We want to find the biaxial strain in the (10-10) plane at which the density of CrRe2 (P-3m1) reaches 16.43 g/cm³, within 0.04 g/cm³. To answer this, we run PBE calculations in GPAW. The settings open to us are limited to -2.4, -1.2, 0, +1.2 and +2.4 %, so only these can be considered.

The first run, at 0 %, gives 16.67 g/cm³. We know that stretching a crystal usually lowers its density. With the current value too high, this points to +2.4 % as the next setting, and the run there gives 16.25 g/cm³.

By a linear estimate through the last two runs, the target lies near +1.4 %. The run at +1.2 %, the nearest available setting, gives 16.45 g/cm³. This value is close enough to the target, so the search is finished.